Locating the wanted band gap among crystals that contain silicon

Which of 10 crystals that contain silicon has a band gap of 3.15 eV, within 0.20 eV? Candidates are calculated one at a time with PBE in VASP 6.6.1.

From earlier calculations, the candidates have the following values of mean nearest-neighbour distance:

```
candidate	mean nearest-neighbour distance (Å)
Ni2Pd2SiGe (P-6m2)	2.4623
MnNi2Si (Heusler)	2.4663
ZrTiSi2O8 (P1)	1.6857
Sr2Si (Pnma)	3.2085
SiO2 (P2_13)	1.6201
HfTaNb2Si4 (Pmmm)	2.6180
Si2Ge3Pb (Cm)	2.4722
Si5Ge7P16 (P1)	2.2892
BaTiSi3O9 (P-6c2)	1.7401
CoPt3Si8 (Cmmm)	2.3967
```

In earlier results on crystals that contain silicon, mean nearest-neighbour distances and band gaps mostly move in opposite directions, a larger mean nearest-neighbour distance going with a smaller band gap. The search relies on this.

Run 1: Sr2Si, giving 0.35 eV.

Too low. A candidate with a smaller mean nearest-neighbour distance is next, HfTaNb2Si4 (2.6180 Å), which gives 0.00 eV.

Against the rule of thumb, HfTaNb2Si4 moved the result away from the target. Mean nearest-neighbour distance alone does not decide, and the search goes on. Since the value is too low, the next candidate is BaTiSi3O9, whose mean nearest-neighbour distance is smaller (1.7401 Å). Result: 3.12 eV.

The target is met by BaTiSi3O9 with 3.12 eV, after three runs.